Which of 11 crystals that contain gallium has a minimum direct gap of 1.219 eV, within 0.100 eV? The minimum direct gap is calculated for one candidate at a time with SCAN in GPAW. The structures used here had been relaxed beforehand with a different method, PBE. The mean atomic mass of each candidate is already known and is listed below.

```
candidate         mean atomic mass (u)
AlGa2AsP2 (P3m1)                 50.55
LaGa3B4O12 (R32)                 29.17
GaInN2 (R-3m)                    53.14
Al2GaSb3 (P3m1)                  81.49
Al2GaP3 (P3m1)                   36.10
Ga3AlAs4 (Cm)                    66.98
Ga2AsP (R3m)                     61.34
Al2GaN3 (P3m1)                   27.62
Al2GaAs3 (P3m1)                  58.08
GaAlAs2 (R3m)                    61.64
GaAlP2 (P-4m2)                   39.66
```

The choice of candidates is guided by a trend seen in earlier results for crystals that contain gallium: where the mean atomic mass is higher, the minimum direct gap is mostly smaller.

The first run is for LaGa3B4O12 and gives 4.925 eV.

Because the last result exceeds the target, Al2GaSb3 is taken next for its higher mean atomic mass of 81.49 u. Its result is 0.451 eV.

Joining the last two results by a straight line gives a mean atomic mass of roughly 72.51 u for the target. The nearest candidate left is Ga3AlAs4 (66.98 u), and it gives 0.668 eV.

Because the last result falls short of the target, Ga2AsP is taken next for its lower mean atomic mass of 61.34 u. Its result is 1.097 eV.

The straight line through the two latest results reaches the target at a mean atomic mass near 59.74 u, so Al2GaAs3, at 58.08 u the nearest remaining choice, is calculated next. It gives 1.262 eV.

The result matches the target of 1.219 eV within the tolerance, and this crystal is the one sought. The search ends after five runs.